Which of 11 crystals of four elements has a formation energy of −1.010 eV/atom, within 0.100 eV/atom? We calculate the formation energy one candidate at a time with MACE-MPA-0 in MACE 0.3.16. For each candidate, the volume per atom is already known from earlier calculations:

```
candidate   structure  volume per atom (Å³)
NaInCuS3         Imm2                 20.41
ZrHf2TaO8        C222                 14.05
Li6IClO2       P4/mmm                 13.40
Sr2Cu3I2O4     I4/mmm                 20.34
Mg2Zn3CdS6       P31m                 22.16
BaMnBiP        I4/mmm                 27.07
NaLuZr2O6       Fm-3m                 14.11
TiSiN2O            Cc                 14.37
Ta2WMoP4         Pmm2                 14.76
AlIn3P2N2        P3m1                 19.26
BaSrNi2S6       P-3m1                 20.79
```

We are guided by a trend from earlier results for crystals of four elements: a larger volume per atom mostly comes with a higher formation energy.

Our first calculation, for Sr2Cu3I2O4, yields −1.451 eV/atom. The value is too low, and Mg2Zn3CdS6, having a larger volume per atom of 22.16 Å³, is therefore examined. It gives −0.973 eV/atom. That matches the target of −1.010 eV/atom, so this is the crystal sought.